The question considered here is which share of Se replaced by Te gives Pt2SnSe4S2 (single layer) a lattice parameter a of 6.7856 Å, to within 0.0200 Å. It is answered with LAK calculations carried out in VASP 6.6.1. The set of settings at which calculations were possible is limited to 0, 25, 50, 75 and 100 %.

The starting point is 75 %, for which the calculation returns 6.6861 Å.

The result falls short of the target, but one run alone does not show which way to move. A second run at 50 % gives 6.6011 Å.

This step proved to be in the wrong direction, and the next calculation is made on the other side, at 100 %. The value obtained is 6.7797 Å.

The result is therefore within the tolerance, and the search concludes.

The runs described above are collected in the following table, in the order in which they were carried out.

```
share replaced (%)	a (Å)
75	6.6861
50	6.6011
100	6.7797
```